We search for the biaxial strain in the (001) plane that sets the density of Ba3Al2Sn2 (Immm) to 4.49 g/cm³ within 0.01 g/cm³. Each run uses PET-OMat-S in UPET. Calculations are available only at 0, +0.8, +1.6 and +2.4 %.

We begin with 0 %, which gives 4.59 g/cm³.
The result to date is too high. The next step follows from the fact that stretching a crystal usually lowers its density. Setting +0.8 % gives 4.54 g/cm³.
A linear estimate from the last two runs points to about +1.60 %. We run the closest available setting, +1.6 %. This yields 4.49 g/cm³.
This is within the tolerance, so no further run is needed.